Finding the biaxial strain in the (0001) plane that gives MoS2 (P6_3/mmc) a chosen minimum direct gap

At which biaxial strain in the (0001) plane does the minimum direct gap of MoS2 (P6_3/mmc) reach 1.44 eV, within 0.02 eV? We answer this with PBE+D3(BJ) calculations in GPAW. We can run the calculation only at 0, +1.2, +2.4 and +3.6 %.

At 0 %, the starting point, the calculation yields 1.69 eV. An extreme setting starts the search, and its result exceeds the target. This leaves candidates on one side only. Among them, +2.4 % comes next and gives 1.44 eV. This meets the target 1.44 eV within the tolerance and ends the search after two runs.